To find which of 8 oxygen vacancies has a defect formation energy of 5.09 eV within 0.06 eV, calculations with PBE in GPAW 26.7.0 were carried out candidate by candidate.

The maximum shift of a host atom of each candidate, as known from earlier calculations, is listed in the following table.

\begin{tabular}{lrrr}
\hline
candidate & crystal structure & defect & max. shift of a host atom (Å) \\
\hline
NaAlO2 & R-3m & O vacancy, +1.2\% biaxial strain in the (0001) plane, cell of 27 atoms & 0.013 \\
Hf2GeSnO8 & Cmm2 & O vacancy (site 3 of 4), cell of 23 atoms & 0.401 \\
SiGeO4 & Cmmm & O vacancy (next to 2 Ge and 1 Si), cell of 23 atoms & 0.163 \\
In5CuO8 & F-43m & O vacancy (next to 4 In), cell of 27 atoms & 0.281 \\
GeO2 & P4\_32\_12 & O vacancy, cell of 23 atoms & 0.380 \\
MgZn3O4 & Pm-3m & O vacancy (next to 2 Mg and 4 Zn), cell of 31 atoms & 0.127 \\
KCaCO3F & P-6m2 & O vacancy, cell of 27 atoms & 0.242 \\
Si2GeSnO8 & Cmmm & O vacancy (next to 1 O, 2 Si and 1 Sn), cell of 23 atoms & 0.808 \\
\hline
\end{tabular}

In the search, use was made of the tendency, seen in earlier results for oxygen vacancies, of a larger maximum shift of a host atom to go mostly with a lower defect formation energy.

1. The first candidate is the O vacancy in In5CuO8, whose defect formation energy was calculated as 3.60 eV.
2. Too low a result led to the choice of a crystal with a smaller maximum shift of a host atom, namely the O vacancy in NaAlO2 (0.013 Å), which yielded 6.53 eV.
3. By a linear estimate from the two latest results, the target corresponds to a maximum shift of a host atom of about 0.145 Å. The closest remaining candidate, the O vacancy in MgZn3O4 at 0.127 Å, yielded 4.52 eV.

The search was concluded without a match. On the basis of the results obtained and the rule by which the search was guided, the sought crystal would be expected to have a maximum shift of a host atom between 0.013 Å and 0.127 Å, but none of the remaining untried candidates falls in that range. The closest value found was that of the O vacancy in MgZn3O4, at 4.52 eV.